To find where the in-plane Young's modulus of SiSeS (single layer) comes to 63.5 N/m, within 1.0 N/m, we vary the share of Si replaced by Sn and calculate each setting with PET-MAD-S 1.6+D3(BJ) in UPET. Each candidate setting must come from this list: 0, 25, 50, 75 and 100 %.

The first run, at 50 %, gives 72.2 N/m. Too high. To find the direction, we add a run at 75 % and obtain 66.7 N/m. A straight line through the last two runs reaches the target at about 90 %. The nearest available setting is 100 %, and it gives 63.0 N/m. The value falls inside the tolerance around the target, which ends the search after three runs.

The table below lists every run described above, in the order we carried them out.

```
share replaced (%)	in-plane Young's modulus (N/m)
50	72.2
75	66.7
100	63.0
```